For AlP (wurtzite), which strain along [1-100] under uniaxial stress brings the mean nearest-neighbour distance to 2.388 Å, within 0.001 Å? We calculate it with PBE, using the unnamed plane-wave code. Only 0, +1, +2 and +3 % are possible settings for a run here.

We start at 0 % and get 2.382 Å.

We are too low at the moment. We know that stretching a crystal usually moves its atoms apart. That points to +1 %, which gives 2.385 Å.

A straight line through the last two runs reaches the target at about +2.0 %. The nearest available setting is +2 %, and it gives 2.388 Å.

That lands within the tolerance around the target 2.388 Å, and we stop.